For Al3In2As4P (Imm2), the biaxial strain in the (001) plane is adjusted until the mean nearest-neighbour distance comes to 2.500 Å, within 0.001 Å. The mean nearest-neighbour distance is calculated with PBEsol in VASP 6.6.1. Runs are available only at 0, +1, +2 and +3 %.

At 0 %, the first run gives 2.476 Å. The last result was too low. The next setting was chosen on the side indicated by a known effect. That effect is that stretching a crystal usually moves its atoms apart. With +1 %, the value is 2.484 Å. The last two runs, joined by a straight line, point to about +3.0 %. The next run is at +3 %, the nearest setting. It gives 2.500 Å. No further runs are needed. The tolerance is met.